Screening crystals of four elements by maximum zone-centre phonon frequency without LO shift

Question: which of 13 crystals of four elements has a maximum zone-centre phonon frequency without LO shift of 257 cm⁻¹, within 20 cm⁻¹? The maximum zone-centre phonon frequency without LO shift is calculated one candidate at a time with PET-OMAD-S in UPET. Earlier calculations give the volume per atom of each candidate:

<table>
<tr><th>candidate</th><th>volume per atom (Å³)</th></tr>
<tr><td>Y2ScAlN4 (Cmmm)</td><td>12.37</td></tr>
<tr><td>CdHg2Se2S (Cmc2_1)</td><td>27.36</td></tr>
<tr><td>LaSc2S4I (P4/mmm)</td><td>29.95</td></tr>
<tr><td>Al3In3PN5 (P3m1)</td><td>14.03</td></tr>
<tr><td>Y2ScAlN4 (Pmm2)</td><td>14.13</td></tr>
<tr><td>GeBi2Te2Se2 (Imm2)</td><td>29.98</td></tr>
<tr><td>AlAgPtRu (F-43m)</td><td>14.56</td></tr>
<tr><td>AlGa3As3P (Pm)</td><td>22.08</td></tr>
<tr><td>TiTa4WC6 (P3m1)</td><td>10.66</td></tr>
<tr><td>Al4TeSeC2 (R3m)</td><td>17.79</td></tr>
<tr><td>Al2Ga2SbAs3 (Pm)</td><td>24.18</td></tr>
<tr><td>GaAu2Si2B (P-6m2)</td><td>16.09</td></tr>
<tr><td>MgCdHgS3 (P3m1)</td><td>24.16</td></tr>
</table>

Among crystals of four elements, a larger volume per atom has mostly gone with a lower maximum zone-centre phonon frequency without LO shift in earlier results. The search uses this to pick candidates.

1. The search starts at GeBi2Te2Se2, which gives a maximum zone-centre phonon frequency without LO shift of 176 cm⁻¹.
2. Below target. Next is CdHg2Se2S, with a smaller volume per atom of 27.36 Å³: 269 cm⁻¹.

This crystal is the one that was looked for, and the search ends.